Target: a volume per atom of 29.6 Å³, within 0.6 Å³. The candidates are 8 crystals of space group R3m. We run r2SCAN+rVV10 calculations in the unnamed plane-wave code, one crystal after another. Known values of mean atomic mass for the candidates:

| candidate | mean atomic mass (u) |
|---|---|
| ZrSi6C7 | 25 |
| Sc2GeS4 | 42 |
| Zn2AsBr | 71 |
| CuAgPdSn | 99 |
| Ge2BiSbTe5 | 124 |
| Sc2GeTe4 | 96 |
| Hg2TeSe | 152 |
| Sc2GeSe4 | 68 |

The choice is guided by earlier results for crystals of space group R3m. They show that a higher mean atomic mass mostly comes with a larger volume per atom. The search begins with Ge2BiSbTe5, which gives 31.1 Å³. Since the value is too high, we look for a lower mean atomic mass. Sc2GeTe4 has 96 u. It gives 29.6 Å³. The result is close enough to the target. So this crystal is the one we wanted.